Which of 11 films that contain germanium has an ionisation energy of 7.88 eV, within 0.10 eV? We calculate the ionisation energy candidate by candidate with RPBE in GPAW. Before these calculations, we relax the crystal structures with PBE. Earlier calculations give the band gap for every candidate, as the following table shows.

| candidate | crystal structure | film | band gap (eV) |
|---|---|---|---|
| Ge15As2N18(0001) | – | 8 Å, As at the surface | 0.9 |
| SiGeSn2(11-20) | R3m | 4.3 Å, H-capped | 1.8 |
| GeSnO4(100) | Cmmm | 6.5 Å | 1.1 |
| Si2GeC(11-20) | P3m1 | 8.7 Å | 0.2 |
| SiGeN2O(100) | P2_1 | 9.7 Å | 2.8 |
| Ge3N4(0001) | – | 8 Å, N at the surface | 0.7 |
| Ge15Sb2N18(0001) | – | 8 Å, Sb at the surface | 0.8 |
| Ge3TeSeS(010) | Cm | 6.0 Å | 0.9 |
| Ge2Sn2Te3Se(010) | Cm | 4.3 Å | 0.8 |
| SiGeO4(110) | C222_1 | 15.2 Å | 4.2 |
| Ge15P2N18(0001) | – | 8 Å, P at the surface | 1.0 |

Earlier results indicate that, among films that contain germanium, the ionisation energy is mostly higher when the band gap is larger. We let this guide the search.

We begin with SiGeSn2(11-20) and find 4.82 eV. The result lies below the target. We move to a larger band gap and choose SiGeO4(110) (4.2 eV), which yields 7.85 eV. The result lies within the tolerance. We take this crystal as the answer and end the search.